This section looks for a band gap of 1.15 eV, within 0.10 eV, among 12 crystals of four elements. We compute the band gap of each candidate separately, with HSE06 in VASP. Before these calculations, the structures were relaxed with a different method, PBEsol.

The table below gives the known mean atomic mass of each candidate.

```
candidate           mean atomic mass (u)
Mg2ZnCdO4 (P3m1)                    36.3
CuAg2AsSe4 (Aem2)                   83.8
ScGaHgO4 (R3m)                      54.2
NaLiZn3Te4 (P-43m)                  81.8
MgTi2NiO6 (R3)                      27.5
Sc2GaInS6 (Cm)                      46.7
Hg6Sn2TeSe7 (Pm)                   132.6
BaSn2PbO6 (P4/mmm)                  67.8
InBSbAs (P3m1)                      80.6
CaZnCdO3 (P3m1)                     44.3
Ba2HfPbO6 (I4/m)                    75.6
ZnCdHgTe3 (Imm2)                   126.9
```

The choice follows a trend seen in earlier results for crystals of four elements. Those with a higher mean atomic mass mostly have a smaller band gap.

First comes Mg2ZnCdO4. Its result is 2.44 eV.

The value exceeds the target. A higher mean atomic mass is called for. BaSn2PbO6 has 67.8 u and gives 2.86 eV.

The calculation for BaSn2PbO6 moved away from the target. So the rule based on the mean atomic mass does not always hold. The search proceeds. Since the result is too high, ZnCdHgTe3 comes next. Its mean atomic mass of 126.9 u is higher. The calculation gives 1.12 eV.

This is the crystal that was sought.